The task here is to pick out, from 12 crystals of space group R-3m, one with an effective hole mass of 0.49 mₑ to within 0.02 mₑ. The effective hole mass is calculated one crystal after another, using LDA in CP2K 2026.2. The table lists the band gap of each candidate, known from previous calculations.

\begin{tabular}{lr}
\hline
candidate & band gap (eV) \\
\hline
CaCN2 & 3.341 \\
Ca6As3P & 0.745 \\
Mg3ZnSe4 & 0.645 \\
Ca3MgC4N8 & 3.378 \\
Ca2SbI & 0.972 \\
MgSn3C4N8 & 0.564 \\
Mg3ZnS4 & 1.483 \\
CsLaTe2 & 1.327 \\
Mg3ZnO4 & 3.236 \\
ScAlN2 & 0.585 \\
Si3Ge3N8 & 1.766 \\
Sc2Al2InN5 & 0.762 \\
\hline
\end{tabular}

For crystals of space group R-3m, previous results show the effective hole mass is mostly larger where the band gap is larger. We use this to pick the next candidate. I started with Mg3ZnS4, which gives an effective hole mass of 0.73 mₑ. The result is above the target, so the next candidate should have a smaller band gap. MgSn3C4N8 has 0.564 eV and comes out at 0.48 mₑ. That matches the target of 0.49 mₑ, and the search is done after two runs.